At which biaxial strain in the (0001) plane does GaInN2 (P3m1) reach a mean nearest-neighbour distance of 2.011 Å, to within 0.001 Å? This is settled by SevenNet-l3i5 calculations run in SevenNet. Of all possible settings, only -2, -1, 0, +1 and +2 % can be used in a run.

The search starts at 0 %, which gives 2.018 Å. Current result is too high, and stretching a crystal usually moves its atoms apart. That points to -2 %, which comes out at 2.004 Å.

From the last two runs, a linear estimate gives roughly -1.0 %. The closest setting that can be run is -1 %, and it yields 2.011 Å. That is within tolerance, so the search stops here.